**Finding the pressure at which Cs2Pb2I3Cl3 (P-4m2) reaches a target band gap**

To find the pressure that brings the band gap of Cs2Pb2I3Cl3 (P-4m2) to 1.778 eV (tolerance 0.020 eV), we ran a series of PBE calculations in the unnamed plane-wave code. Within this study, runs can be made at 0, 1.5, 3 and 6 GPa and at no other setting.

Our initial setting of 0 GPa gives 1.891 eV. 3 GPa was tried next, because the first run, made at the end of the range of settings, gave a value that was too high and left candidates on one side only. It gave 1.639 eV. At 1.5 GPa, the setting closest to the linear estimate of 1.3 GPa, the result is 1.765 eV. The result agrees with the target of 1.778 eV within the tolerance, so the search stopped here.

For completeness, the table below gives every run described above in chronological order.

| pressure (GPa) | band gap (eV) |
|---|---|
| 0 | 1.891 |
| 3 | 1.639 |
| 1.5 | 1.765 |